## Finding the strain along [001] under uniaxial stress that gives LiF (rock salt) the wanted transverse strain

At what strain along [001] under uniaxial stress does the transverse strain of LiF (rock salt) come to 0.12 %, within 0.03 %? This is settled by calculations with MACE using MACE-MPA-0. Because runs can be performed only at -1, -0.5, +0.5 and +1 %, the discussion that follows is confined to these settings.

Starting at +1 %, one obtains −0.26 %.

The result so far was too low, and since a crystal that is stretched in one direction usually shrinks across it, the next run used +0.5 %, which gave −0.13 %.

The last two results, joined by a straight line, point to a setting of about −0.46 %. The nearest one, −0.5 %, gives 0.13 %.

Since this meets the target of 0.12 % within the tolerance, the search ended here, having required three runs in all.